Fermi velocity of Re (hcp) tuned by pressure

Goal: a Fermi velocity of 5.81 ×10⁵ m/s (within 0.01 ×10⁵ m/s) for Re (hcp), to be reached by adjusting the pressure. All runs used LAK in VASP 6.6.1. Settings available for the runs: 0, 2, 4, 6 and 8 GPa. Nothing in between could be run.

Started at 0 GPa. Result: 5.66 ×10⁵ m/s. The result of the first run, made at an end of the range of settings, was too low. That left only the settings on one side. 4 GPa was tried next and gave 5.73 ×10⁵ m/s. The last two results, joined by a straight line, put the target near 8.6 GPa. The next run was at 8 GPa, the closest available, and gave 5.81 ×10⁵ m/s. The search ended here, since the result was inside the tolerance. Total: three runs.